The aim is to find the share of In replaced by Al at which GaIn3N4 (Pm) has a lattice parameter b of 3.31 Å, to within 0.02 Å. Each run uses LDA in CP2K 2026.2. Results can be obtained at 0, 33.3, 66.7 and 100 %, but not at intermediate settings.

The search begins at 100 %, which gives 3.10 Å.

A value too low at the extreme setting leaves settings on one side only. Of these, 66.7 % comes next. Its result is 3.20 Å.

A linear estimate from the last two results puts the target near 30 %. The closest setting available, 33.3 %, gives 3.31 Å.

This meets the tolerance. The search is complete.

The table gives every run in order of execution.

```
share replaced (%)  b (Å)
100                  3.10
66.7                 3.20
33.3                 3.31
```